In this part I wanted to find out at which strain along a shortest lattice vector under uniaxial stress the electron affinity of GeSb2Te4 (single layer) reaches 4.57 eV, within 0.01 eV. To answer this I ran calculations with PBEsol+SOC in GPAW 26.7.0. The crystal structures used here had already been relaxed with PBE. I could only run the calculations at -1, 0, +1 and +2 %.

For a starting point I chose 0 %. This gave 4.47 eV. The value was below the target, but with only one run I did not know in which direction to change the setting. I therefore tried −1 % next and got 4.43 eV. I drew a straight line through my last two results, which crosses the target near +2.5 %. The nearest setting available was +2 %, giving 4.57 eV. Since this lies within the tolerance, I took it as the final result and stopped.